For GaSb (zinc blende), the share of Ga replaced by In giving a Young's modulus of 57.48 GPa within 1.00 GPa is located by calculations with PBEsol in VASP 6.6.1. Runs can be performed at 0, 25, 50, 75 and 100 %, and at no other setting.

Run 1 is made at 50 % and gives 61.99 GPa. The value is too high. One run does not indicate the direction, so a second run follows at 25 %, giving 67.92 GPa. A straight line through the last two runs reaches the target at about 69 %. The nearest available setting is 75 %, which gives 57.12 GPa. This is within the tolerance, and the search was stopped after three runs.